I looked for the share of Pt replaced by Ni at which Pt4Si3Ge (Pm) has a lattice parameter b of 3.4722 Å, allowing 0.0050 Å either way, and used SevenNet-0 in SevenNet 0.13.0 for every run. Runs can be done at 0, 25, 50, 75 and 100 % and at no other setting.

I started at 100 %, which gave 3.3761 Å. My first run used a setting at one end of the available range, and its value was already too low. That left only the settings on one side, so I ran 50 % next, which gave 3.4717 Å. Since this lies within the tolerance, no further runs were needed. The search took two runs in total.